Which of 9 crystals of space group Cmm2 has an effective hole mass of 0.58 mₑ, within 0.08 mₑ? Candidates are calculated one by one, using PBEsol in the unnamed plane-wave code. Earlier calculations give the following values of band gap for the candidates.

```json
[
  {"candidate": "Ta2MoO8", "band gap (eV)": 1.3},
  {"candidate": "Zr2SiSnO8", "band gap (eV)": 2.8},
  {"candidate": "ZnCd3Se2S2", "band gap (eV)": 0.8},
  {"candidate": "Zn2Hg3Pb3Se8", "band gap (eV)": 0.3},
  {"candidate": "Mg2Sb3AsO12", "band gap (eV)": 1.0},
  {"candidate": "MgCd3Se2S2", "band gap (eV)": 1.2},
  {"candidate": "ZrHfTi2O8", "band gap (eV)": 2.3},
  {"candidate": "Zr2TiSiO8", "band gap (eV)": 2.2},
  {"candidate": "Mg2TaSb3O12", "band gap (eV)": 1.9}
]
```

In crystals of space group Cmm2, earlier calculations show the effective hole mass tending to be larger when the band gap is larger. Candidates are chosen with this in mind.

The first candidate is Mg2Sb3AsO12, with an effective hole mass of 1.71 mₑ. The value exceeds the target. We therefore moved to Zn2Hg3Pb3Se8, whose band gap is smaller at 0.3 eV, and obtained 0.59 mₑ. This crystal fits the target, and the search stops here.